This section determines the pressure at which CaCO3 (R-3c) attains a lattice parameter c of 16.194 Å, with a tolerance of 0.100 Å. All runs use PET-OMat-S in UPET. Only the settings 0, 5, 10 and 20 GPa can be computed.

The first run, at 10 GPa, gives 15.900 Å. The current value is too low. Since pressure usually shortens the lattice parameters, the setting should move accordingly. The next run uses 5 GPa. Its value is 16.568 Å. The search ends without a setting that meets the tolerance. The target of 16.194 Å is bracketed by the results for 5 GPa and 10 GPa, which are neighbours. Of these, 10 GPa comes closest, with 15.900 Å. Between the two results, a straight line meets the target near 7.8 GPa.